We ask at which biaxial strain in the (0001) plane the mean nearest-neighbour distance of MgZnCdTe3 (P3m1) reaches 2.7685 Å, within 0.0006 Å, and answer this with SevenNet-l3i5 calculations in SevenNet 0.13.0. Runs are available at -0.5, 0, +0.5 and +1 % and at no other settings.

At 0 %, the starting point, the result is 2.7639 Å. The value so far is too low. Since stretching a crystal usually moves its atoms apart, the next run moved to +1 %, which gave 2.7713 Å.

The linear estimate based on the last two runs is about +0.62 %. Running at +0.5 %, the nearest setting on offer, gives 2.7681 Å. This is within the tolerance of the target value, so the search ends here after three runs.